Which of the films with (110) faces has the electron affinity we want

Out of 8 films with (110) faces, we look for one with an electron affinity of 1.9 eV, within 0.1 eV, and compute the electron affinity one candidate at a time with PBE+D4 in CP2K 2026.2. Before these calculations, we relax the crystal structures with a different method, PBEsol.

The table below collects the band gap of each candidate, as earlier calculations give it.

| candidate | crystal structure | film | band gap (eV) |
|---|---|---|---|
| GaP(110) | zinc blende | 5.8 Å | 0.36 |
| GaB2As3(110) | Cmc2_1 | 5.4 Å | 0.73 |
| AlCuTe2(110) | I-42d | 4.2 Å | 1.78 |
| ZnCdTe2(110) | I-42d | 8.9 Å | 1.72 |
| NaCl(110) | rock salt | 21.8 Å | 4.36 |
| InAs(110) | zinc blende | 8.6 Å | 0.88 |
| InP(110) | zinc blende | 6.2 Å | 0.62 |
| AlSb(110) | zinc blende | 8.7 Å | 0.73 |

We lean on a trend from earlier results. In films with (110) faces, the ones with a larger band gap mostly show a smaller electron affinity, and that tells us where to look.

1. Our first calculation, for GaB2As3(110), gives an electron affinity of 4.3 eV.
2. Too high. We move to a larger band gap and take AlCuTe2(110), whose band gap is 1.78 eV. It gives 3.7 eV.
3. That lands too high. We choose NaCl(110), which has a larger band gap of 4.36 eV, and get 1.9 eV.

This crystal fits 1.9 eV, and the search ends here after three runs.